On the pressure required for a given lattice parameter c of Ta2NbVN4 (P3m1)

For Ta2NbVN4 (P3m1), the pressure is sought at which the lattice parameter c equals 11.741 Å within a tolerance of 0.002 Å. The calculations are done with r2SCAN in VASP 6.6.1. A run may be performed at each of the settings 0, 1.5, 3, 4.5 and 6 GPa, but at no other setting.

The initial calculation at 0 GPa yields 11.775 Å. The result so far is too high, and since pressure usually shortens the lattice parameters, the setting 1.5 GPa is the appropriate next step. It gives 11.766 Å.

A straight line through the last two runs reaches the target at about 5.7 GPa. The nearest available setting is 6 GPa, which gives 11.740 Å. This is within the tolerance, and the search ends here.